Screening of crystals of space group Pm by transverse speed of sound

Search over 14 crystals of space group Pm. Target transverse speed of sound: 1.45 km/s within 0.07 km/s. Each candidate is a separate SevenNet-l3i5 calculation in SevenNet.

The mean atomic mass is already known for every candidate:

| candidate | mean atomic mass (u) |
|---|---|
| Al2RhRu | 64 |
| LaLuY2O6 | 59 |
| Mg2ZnCdO4 | 36 |
| Ni6Ir2Si3Ge | 74 |
| Al5GaSb5As | 74 |
| Sc2AlIn3N6 | 45 |
| Al4PN3 | 23 |
| NiRu3Si3Ge | 65 |
| HfSi3Ge2C2 | 54 |
| CoPd2PtSi4 | 72 |
| GaInAsN | 68 |
| GaIn3As2N2 | 74 |
| Fe2Ni8PdPt | 74 |
| Cu2AgGe | 77 |

The search relies on earlier results for crystals of space group Pm. In these, the transverse speed of sound is mostly lower where the mean atomic mass is higher.

1. Sc2AlIn3N6 is calculated first. It gives 3.50 km/s.
2. That is too high. Next comes a crystal with a higher mean atomic mass: Ni6Ir2Si3Ge, at 74 u. It gives 2.02 km/s.
3. The value is too high, so the search moves to a higher mean atomic mass. Cu2AgGe has 77 u, and its result is 1.43 km/s.

This is the crystal the search was for. The search ends.